Selecting crystals that contain silicon by their band gap

Among 9 crystals that contain silicon, we searched for one with a band gap of 3.6 eV to within 0.1 eV. Each candidate was calculated in turn with r2SCAN+D3(BJ) as implemented in VASP 6.6.1. The calculations used structures that had previously been relaxed with r2SCAN.

The following table lists the mean atomic mass, which is known for every candidate.

```
candidate     structure  mean atomic mass (u)
Si4Ge3SnPbC3         Cm                  57.7
ZnCu2SiSe4          I-4                  67.1
ZnAg2SiSe4          I-4                  78.1
CdSi2SnO6          C2/c                  38.3
InSiP               R3m                  58.0
Si3SnO8            P2/m                  27.6
Si2GeSnO8            P3                  31.3
Cu2HgSiTe4         Aem2                 108.3
SiPb2C            P-4m2                 113.6
```

Among crystals that contain silicon, a higher mean atomic mass mostly goes with a smaller band gap, according to earlier results. We use this to guide the search. For the first candidate, SiPb2C, the band gap came out as 0.0 eV. The value was too low. The next candidate, CdSi2SnO6, has a lower mean atomic mass of 38.3 u, and it gave 3.4 eV. A linear estimate from the last two results places the target near a mean atomic mass of 33.9 u. The closest remaining candidate is Si2GeSnO8 (31.3 u), which gave 3.6 eV. It is therefore the crystal that was looked for. The search required three runs.